### TaC (rock salt): solving for the share of C replaced by Si that yields a given mean nearest-neighbour distance

This search looks for the share of C replaced by Si that brings the mean nearest-neighbour distance of TaC (rock salt) to 2.58 Å within 0.02 Å, using UPET with PET-OMat-S. The settings available for a run are 0, 25, 50, 87.5 and 100 %, and nothing in between.

At 0 %, the first calculation comes out at 2.24 Å.
With the first run at the end of the range already too low, every remaining candidate lies on one side. The workflow picks 25 % and obtains 2.33 Å.
The last two results, joined by a straight line, point to about 94 %. Running at the nearest available setting, 100 %, gives 2.58 Å.
That is close enough to 2.58 Å, and the search ends after three runs.

For reference, here are all of the runs from this section in the order they were made.

\begin{tabular}{lr}
\hline
share replaced (\%) & mean nearest-neighbour distance (Å) \\
\hline
0 & 2.24 \\
25 & 2.33 \\
100 & 2.58 \\
\hline
\end{tabular}